Matching a required Young's modulus within a set of crystals of four elements

We now seek, among 9 crystals of four elements, a crystal with a Young's modulus of 142.58 GPa, allowing 9.00 GPa. The Young's modulus is obtained with PBEsol in VASP for one candidate after another.

We begin from the mean nearest-neighbour distance of the candidates, available from earlier calculations and listed below.

```
candidate    structure  mean nearest-neighbour distance (Å)
GaIn2Sb2P        I-4m2                               2.6197
Mg4TiSiO8         P3m1                               1.8208
Mg2HgTe2Se        P3m1                               2.6908
InB2PN2          I-4m2                               1.8178
Zn2BeSeS2         Imm2                               2.1933
GaAgHg2S4        I-42m                               2.3828
Mg3Cd3Te5Se       P3m1                               2.7435
Mg2ZnCdTe4          Pm                               2.7117
Y2ScInN4         I-4m2                               2.3091
```

In earlier results for crystals of four elements, the crystals whose mean nearest-neighbour distance is larger mostly have a Young's modulus that is lower. This trend guides the choice.

The first candidate is GaIn2Sb2P, whose Young's modulus comes out as 68.59 GPa.

Since the value is too low, the next candidate is GaAgHg2S4, with a smaller mean nearest-neighbour distance of 2.3828 Å. Its result is 50.24 GPa.

With GaAgHg2S4 the value moved the wrong way. The mean nearest-neighbour distance guides the search, but it does not decide everything, and we carry on. Since the value is too low, the next candidate is Zn2BeSeS2, with a smaller mean nearest-neighbour distance of 2.1933 Å. Its result is 102.96 GPa.

To bring the value up, we move to a smaller mean nearest-neighbour distance and take Mg4TiSiO8, at 1.8208 Å. The calculation gives 146.49 GPa.

This crystal is therefore the one we were looking for.